This search goes through 11 point defects in crystals that contain hafnium looking for a change in volume per atom of -1.36 %, within 0.10 %. We run PBE+D3(BJ) in VASP 6.6.1 on one candidate at a time. The table below collects the distance to the site's neighbours of each candidate, taken from earlier calculations.

```
candidate,crystal structure,defect,mean distance to neighbours (Å)
Zr2HfSeS5,P3m1,"Bi-doped, cell of 36 atoms",3.114
HfSn2SeS5,P3m1,20% Sb,3.036
ZrHfTe3Se,P3m1,"Sb-doped, cell of 36 atoms",2.872
HfSn3Se6S2,P3m1,"I-doped, cell of 36 atoms",3.001
HfSn3SeS7,Pm,"Al-doped, cell of 24 atoms",2.482
ZrHf3Se8,P2/m,"Sb-doped, cell of 24 atoms",2.913
ZrHfSe3S,P3m1,"Te-doped, cell of 24 atoms",2.864
HfPt2Te5Se,P3m1,"I-doped, cell of 36 atoms",2.795
Hf2SnTe6,P-3m1,"In-doped, cell of 36 atoms",2.924
Hf2TeSe3,P3m1,"As-doped, cell of 24 atoms",2.644
Hf4Te3Se3S2,P3m1,"Bi-doped, cell of 36 atoms",2.928
```

Among point defects in crystals that contain hafnium, a larger distance to the site's neighbours has mostly gone with a larger change in volume per atom in earlier results, so that is our guide here. First up is Bi-doped Hf4Te3Se3S2, with a change in volume per atom of 0.22 %. The value is too high, so we went for Te-doped ZrHfSe3S, which has a smaller distance to the site's neighbours of 2.864 Å. It gives 1.44 %. For Te-doped ZrHfSe3S the result moved away from the target, which shows that the distance to the site's neighbours alone does not settle it. The search continues. To bring the value down to the target, we chose a crystal with a smaller distance to the site's neighbours, namely As-doped Hf2TeSe3 at 2.644 Å. The result is -1.40 %. This crystal meets the target of -1.36 %, which completes the search.